Among 12 crystals that contain sulfur we look for a crystal whose band gap is 3.649 eV to within 0.030 eV. Each candidate is calculated separately with PBEsol+D3, using PySCF. All calculations used structures previously relaxed with PBE. Known mean atomic masses of the candidates:

| candidate | mean atomic mass (u) |
|---|---|
| Cs5AgSe2S (Cm) | 106.94 |
| CdS (zinc blende) | 72.23 |
| Li2S (antifluorite) | 15.31 |
| Cs5AgS3 (P-62m) | 96.51 |
| CdS (wurtzite) | 72.23 |
| InS (Pnnm) | 73.44 |
| CdSbS2Cl (Pnma) | 66.75 |
| CdHgSb2S4Cl2 (Pmn2_1) | 75.57 |
| HgSbS2Cl (Pnma) | 84.38 |
| Cs5AgSeS2 (Cm) | 101.72 |
| Cd3HgSb4S8Cl4 (Pm) | 71.16 |
| CdHg3Sb4S8Cl4 (Pm) | 79.97 |

For crystals that contain sulfur, earlier results suggest that a higher mean atomic mass usually comes with a smaller band gap, so the choice follows that trend. The first candidate is Cd3HgSb4S8Cl4. Its band gap comes out as 1.353 eV. A candidate with a lower mean atomic mass should bring the value up. The next one is Li2S, whose mean atomic mass is 15.31 u, and it gives 3.638 eV. After two runs, Li2S is found to meet the target with 3.638 eV.